Problem: at which strain along [100] under uniaxial stress does the mean nearest-neighbour distance of MoSi2 (I4/mmm) reach 2.588 Å, within 0.001 Å? We answer this with calculations using SevenNet-0 in SevenNet 0.13.0. Runs are possible only at the settings 0, +0.75, +1.5 and +2.25 %.

At 0 %, the calculation gives 2.596 Å. The first setting lies at the end of the range. Its value is too high. So the search continues on the one side that is left, with +0.75 %. This gives 2.592 Å.

The linear estimate is +1.50 %. Of the available settings, +1.5 % is nearest. It yields 2.588 Å. That is close enough to 2.588 Å. No further run is needed.